# Which of the crystals of space group P-3m1 that contain selenium has the wanted minimum direct gap?

Using rSCAN in GPAW 26.7.0, I calculate the minimum direct gap of one candidate at a time until one of 8 crystals of space group P-3m1 that contain selenium reaches 0.973 eV, within 0.020 eV. For the structures themselves I relied on a prior relaxation with PBE+D3(BJ). As a guide, here is the known mean atomic mass of each candidate.

```
candidate  mean atomic mass (u)
Sn3Se2S4                  71.37
WMoSe2S2                  83.64
MoSeS                     68.99
ZrHfSe4                   97.60
Mo2TeSe3                  92.74
ZrSeS                     67.42
W2TeSe3                  122.03
WMoSe4                    99.28
```

Earlier results for crystals of space group P-3m1 that contain selenium show that those with a higher mean atomic mass mostly have a smaller minimum direct gap. I use this to guide my choice. I begin the search with ZrHfSe4 and obtain a minimum direct gap of 1.241 eV. That is too high, so I turn to a crystal with a higher mean atomic mass: W2TeSe3, whose mean atomic mass is 122.03 u. It gives 0.961 eV. That matches the target of 0.973 eV, and I stop after two runs.